At which strain along [1-100] under uniaxial stress does the uniaxial stress of AlN (wurtzite) come to -4.2 GPa, within 0.9 GPa? Calculations with PBEsol in VASP 6.6.1 answer the question. Runs exist only at the following settings: -3, -1.5, +1.5 and +3 %.

A first run at +3 % returns 9.5 GPa. The current value is too high, and more stretching needs more tensile stress. The search therefore continues with -1.5 %, where it finds -4.7 GPa. The target, -4.2 GPa, is reached within the tolerance, and the search stops.